For MnO2 (Fd-3m), the question is which biaxial strain in the (001) plane brings the mean nearest-neighbour distance to 1.895 Å, within 0.001 Å. This is answered by calculations with PBEsol in VASP. Runs are limited to -2.25, -1.5, -0.75 and 0 %, and no intermediate settings are available.

We begin at 0 %, which gives 1.900 Å.

So far the value is too high. It is known that stretching a crystal usually moves its atoms apart. The search therefore moves to -1.5 %, which gives 1.891 Å.

The last two results define a straight line that meets the target at about -0.83 %. At -0.75 %, the nearest setting available, the value is 1.895 Å.

The target value is thus reached within the tolerance, and the search ends at this point.